At what biaxial strain in the (001) plane does the band gap of Si2GeSnO8 (P2/m) reach 3.01 eV, within 0.04 eV? We answer this with calculations using r2SCAN in VASP. A relaxation with PBE preceded these calculations and provided the crystal structures. Only the following settings are available for runs: -2.4, -1.2, 0, +1.2 and +2.4 %.

We begin at 0 % and obtain 2.85 eV. The first value lies below the target. To learn which way to move, we add a run at -1.2 %, giving 3.03 eV. Since this is within the tolerance, the search is finished after two runs.